Which of 9 crystals of space group I4mm has an effective electron mass of 0.27 mₑ, within 0.02 mₑ? This is found by calculations with r2SCAN in VASP 6.6.1, one candidate at a time. For each candidate, minimum direct gap has already been calculated. The results are given in the table.

| candidate | minimum direct gap (eV) |
|---|---|
| TaSbO5 | 2.59 |
| Cs2SnI5Br | 0.55 |
| Cs2SiI5Br | 0.62 |
| Hg2IF | 3.01 |
| SrLaInO4 | 4.10 |
| AlGaInN3 | 1.98 |
| Sc4GaIn2N7 | 0.73 |
| BaLaAlO4 | 3.26 |
| KNa2CuO2 | 2.36 |

It has been found for crystals of space group I4mm that, where the minimum direct gap is larger, the effective electron mass is mostly larger as well. This guides the search.

First, Cs2SiI5Br is calculated. The result is 0.35 mₑ. The result is too high. A smaller minimum direct gap is therefore sought. Cs2SnI5Br is chosen (0.55 eV), and it gives 0.28 mₑ. This crystal meets the requirement. The search is finished after two runs.